**Which of the point defects in crystals that contain silver has the wanted defect formation energy**

We search 9 point defects in crystals that contain silver for one whose defect formation energy equals 3.58 eV within 0.05 eV. Each candidate in turn gets a calculation with PBE in the unnamed plane-wave code. Earlier calculations give the maximum shift of a host atom of each candidate, as the following table lists.

```json
[
  {"candidate": "NaLiAg2O2", "crystal structure": "C2/c", "defect": "Li vacancy, cell of 23 atoms", "max. shift of a host atom (Å)": 0.401},
  {"candidate": "LaHf2AgO6", "crystal structure": "Pmn2_1", "defect": "Ag vacancy, cell of 39 atoms", "max. shift of a host atom (Å)": 0.127},
  {"candidate": "CuAg11Sn4", "crystal structure": "Fmm2", "defect": "Ag vacancy (site 4 of 5), cell of 31 atoms", "max. shift of a host atom (Å)": 0.065},
  {"candidate": "AgO", "crystal structure": "P4_2/mmc", "defect": "Ag vacancy, cell of 31 atoms", "max. shift of a host atom (Å)": 0.250},
  {"candidate": "Al2CuAg", "crystal structure": "P2/m", "defect": "Cu vacancy, cell of 31 atoms", "max. shift of a host atom (Å)": 0.117},
  {"candidate": "CuAg5Sn2", "crystal structure": "Pmm2", "defect": "Sn vacancy (site 1 of 2), cell of 31 atoms", "max. shift of a host atom (Å)": 0.123},
  {"candidate": "Cu8Ag3AuSn4", "crystal structure": "Cm", "defect": "Au-on-Ag antisite (next to 2 Ag, 1 Au, 5 Cu and 4 Sn), cell of 32 atoms", "max. shift of a host atom (Å)": 0.074},
  {"candidate": "Ag2F", "crystal structure": "CdI2 type", "defect": "Ag vacancy, cell of 26 atoms", "max. shift of a host atom (Å)": 0.087},
  {"candidate": "CuAgAu3Sn3", "crystal structure": "Pm", "defect": "Au vacancy (site 2 of 3), cell of 31 atoms", "max. shift of a host atom (Å)": 0.224}
]
```

To choose among the candidates, the search uses what earlier results show for point defects in crystals that contain silver, namely that a larger maximum shift of a host atom mostly comes with a higher defect formation energy.

We begin with the Ag vacancy in AgO and obtain 0.84 eV. The value falls short, so the search moves to a larger maximum shift of a host atom. The Li vacancy in NaLiAg2O2, at 0.401 Å, returns 3.55 eV. The crystal thus fulfils the condition, and the search ends after two runs.